## A search over the biaxial strain in the (001) plane for a given volume per atom of Ga5In3N8 (Pm)

We wanted to find the biaxial strain in the (001) plane at which the volume per atom of Ga5In3N8 (Pm) came to 12.866 Å³, within 0.010 Å³, and answered this with PBEsol calculations in VASP. Runs could be carried out only at 0, +0.5, +1 and +1.5 %, so the search was restricted to these settings.

We began at 0 % and obtained 12.787 Å³.

The result so far was too low. Since stretching a crystal usually gives it more volume, the next run used +0.5 %, which gave 12.867 Å³.

The value was within the tolerance of the target, which ended the search.

Had we wanted exactly 12.866 Å³, interpolation between the runs suggested a setting of about +0.494 %.